To find the share of Zr replaced by Ta at which the formation energy of Zr3HfO8 (I-42m) comes to −3.60 eV/atom, give or take 0.04 eV/atom, I did a series of PBEsol runs in VASP. The only settings available for runs are 0, 33.3, 66.7 and 100 %.

First run: 33.3 %, result −3.28 eV/atom.

The result is too high. I made a second run at 0 % to find the direction, and it gives −3.57 eV/atom.

This meets the target of −3.60 eV/atom within the tolerance, and I stopped after two runs.